This search finds the pressure for which the lattice parameter a of Mg2GeO4 (spinel) equals 8.197 Å within 0.009 Å. Calculations: PBEsol, VASP 6.6.1. The available settings are 0, 3, 6 and 9 GPa. No other settings can be run.

The first run, at 0 GPa, gives 8.260 Å. So far the result is too high. We know that pressure usually shortens the lattice parameters. This points to 6 GPa, which gives 8.171 Å. From the last two runs, a straight line hits the target at roughly 4.2 GPa. At 3 GPa, the closest setting, the result is 8.214 Å. No setting meets the target. 3 GPa and 6 GPa are neighbours, and the target of 8.197 Å lies between their results. Neither is within the tolerance. The closest is 3 GPa, with 8.214 Å. A straight line between the two reaches 8.197 Å at about 4.2 GPa.